The question here is which strain along [100] under uniaxial stress gives CuAuSn8 (C222) a uniaxial stress of −0.39 GPa, within 0.08 GPa. It is answered by a series of MACE-MPA-0 calculations in MACE. Calculations are available only at the settings -2, -1, +1 and +2 %.

At −2 %, the first calculation yields −0.77 GPa. At this stage the value was too low. It is known that more stretching needs more tensile stress. The search therefore turned to −1 %, and the result was −0.38 GPa. The result falls within the tolerance, which ends the search after two runs.